Using Quantum ESPRESSO with PBEsol, we search for the strain along [0001] under uniaxial stress at which the Young's modulus of NaInO2 (R-3m) comes to 154.1 GPa within 0.5 GPa. Runs can be carried out at -2.25, -1.5, -0.75 and 0 % but not in between or beyond these settings.

At 0 %, the starting point, the result is 147.3 GPa.

With the first run already at an end of the range and its value too low, there was just one direction left to go. Moving that way to −0.75 % gave 150.6 GPa.

A linear estimate from the last two results puts the target near −1.55 %. We therefore run at −1.5 %, the closest available setting, and obtain 153.9 GPa.

That is within the tolerance, so the search stops here.